## Finding a crystal with a chosen longitudinal speed of sound among crystals of space group Pm

The task is to find, among 12 crystals of space group Pm, one whose longitudinal speed of sound is 6.006 km/s to within 0.100 km/s. Each candidate is calculated in turn with PET-OMat-S in UPET.

Before the search, we gather the mean nearest-neighbour distance of each candidate from earlier calculations into a table.

<table>
<tr><th>candidate</th><th>mean nearest-neighbour distance (Å)</th></tr>
<tr><td>Ni3Ag3Mo2</td><td>2.5420</td></tr>
<tr><td>SiGe3Sn2N8</td><td>1.8511</td></tr>
<tr><td>ZrHfSn2O8</td><td>1.9988</td></tr>
<tr><td>Sr4Ca4GeSn3</td><td>3.2456</td></tr>
<tr><td>Hf3Ti2WN6</td><td>2.1612</td></tr>
<tr><td>Ni3PdSi3Ge</td><td>2.3304</td></tr>
<tr><td>ZrIrMo2Si4</td><td>2.4925</td></tr>
<tr><td>Si2GeSn3N8</td><td>1.8525</td></tr>
<tr><td>AlGa3In2P6</td><td>2.4141</td></tr>
<tr><td>Ni4Si3Ge</td><td>2.3047</td></tr>
<tr><td>MgCdCu2O4</td><td>1.9917</td></tr>
<tr><td>MnAl5Co2AuPt</td><td>2.5288</td></tr>
</table>

Since earlier results for crystals of space group Pm show the longitudinal speed of sound mostly falling as the mean nearest-neighbour distance rises, we choose candidates with this in mind.

For the first candidate, SiGe3Sn2N8, we obtain a longitudinal speed of sound of 6.810 km/s.

We are above the target, so we move to Hf3Ti2WN6, with a larger mean nearest-neighbour distance of 2.1612 Å. Its result is 6.199 km/s.

From a straight line through the last two results we estimate a mean nearest-neighbour distance of 2.2592 Å. The nearest candidate left is Ni4Si3Ge, with 2.3047 Å, giving 6.015 km/s.

Since this crystal meets the target, the search is finished after three runs.